# The density of crystals with the spinel structure and the choice of a suitable crystal

Among 10 crystals with the spinel structure, one is sought whose density equals 6.8 g/cm³ within 0.1 g/cm³. The candidates are calculated one after the other with PW91 in GPAW 26.7.0. The table below lists the mean atomic mass of each candidate, which is already known.

\begin{tabular}{lr}
\hline
candidate & mean atomic mass (u) \\
\hline
MgGa2O4 & 32.54 \\
ZnAl2S4 & 35.37 \\
CdAl2O4 & 32.91 \\
MgAl2S4 & 29.50 \\
In2CdO4 & 58.01 \\
Al2HgS4 & 54.68 \\
Al2CdS4 & 42.09 \\
Sc2CdO4 & 38.05 \\
Ga2CdO4 & 45.12 \\
ZnGa2O4 & 38.40 \\
\hline
\end{tabular}

The choice is guided by earlier results for crystals with the spinel structure: where the mean atomic mass is higher, the density is mostly higher as well. For ZnGa2O4, the first candidate, the calculation gives 5.9 g/cm³. The result lies below the target. The next choice is therefore Ga2CdO4, whose mean atomic mass of 45.12 u is higher. Its result is 6.3 g/cm³. The last two results suggest, by a linear estimate, a mean atomic mass of about 53.52 u. Al2HgS4 is closest among those left, at 54.68 u. It yields 4.5 g/cm³. Against the rule of thumb, the result for Al2HgS4 lies further from the target. Evidently the mean atomic mass does not account for everything, and the search goes on. Since the value is too low, a candidate with a higher mean atomic mass is chosen, namely In2CdO4 (58.01 u). The calculation gives 6.7 g/cm³. This crystal is therefore the one sought, and the search ends.